Calculations with rev-vdW-DF2 in Quantum ESPRESSO 7.5 are run on 8 crystals of space group P6_3/mcm in turn. The aim is a band gap of 3.007 eV. The tolerance is 0.080 eV. The table below gives the known mean atomic mass of each candidate.

| candidate | mean atomic mass (u) |
|---|---|
| ZrCl3 | 49.39 |
| InB2N3 | 29.74 |
| CoBr3 | 74.66 |
| AlB2N3 | 15.10 |
| B2SbN3 | 30.90 |
| Ga2InN3 | 49.38 |
| CoCl3 | 41.32 |
| ScB2N3 | 18.10 |

Among crystals of space group P6_3/mcm, a higher mean atomic mass mostly goes with a smaller band gap. The search uses this to choose the next candidate.

1. The search starts with B2SbN3. The result is 0.375 eV.
2. The target is higher than this result. The next choice is AlB2N3, whose mean atomic mass is lower, at 15.10 u. It gives 2.972 eV.

The target of 3.007 eV is met by this crystal. The search stops after two runs.